Searching crystals that contain vanadium for a target volume per atom

Target: a volume per atom of 16.76 Å³, within 0.40 Å³. The candidates are 13 crystals that contain vanadium. Their volume per atom is calculated one by one with PBE in VASP.

The mean atomic mass of every candidate is already known. It is listed below.

```
candidate,mean atomic mass (u)
TaNbV2O8 (Immm),42.0
CaV4Cu3O12 (Im-3),31.3
LaVCuGe (Pnma),81.5
VMnO4 (P2_1/c),28.3
TiNbV2O8 (Pmmm),30.9
VW2Si5Ge (I4mm),70.2
Li2VS2 (P-4m2),25.8
V2Cr3P3C (P6_3/mcm),40.3
Dy11V4Hg9 (Cmmm),158.2
TiVC2 (Pmmm),30.7
NbV4C5 (I4/mmm),35.7
Ca3V6AlCu2 (C2/m),48.3
V2CrSiC (Cmcm),38.8
```

Earlier results for crystals that contain vanadium show a trend. Those with a higher mean atomic mass mostly have a larger volume per atom. This guides the choice. The rule applies only to crystals that contain vanadium. A first calculation for VMnO4 gives 9.91 Å³. The result is below the target. So a crystal with a higher mean atomic mass comes next: LaVCuGe, at 81.5 u. It yields 20.50 Å³. A straight line through the last two results puts the target at a mean atomic mass of about 62.7 u. Of the remaining candidates, VW2Si5Ge comes nearest, at 70.2 u. It gives 13.71 Å³. The search ends without a match. The results so far and the search rule put the wanted mean atomic mass between 70.2 u and 81.5 u. No untried candidate falls in that range. The closest result came from VW2Si5Ge, at 13.71 Å³. The search took three runs.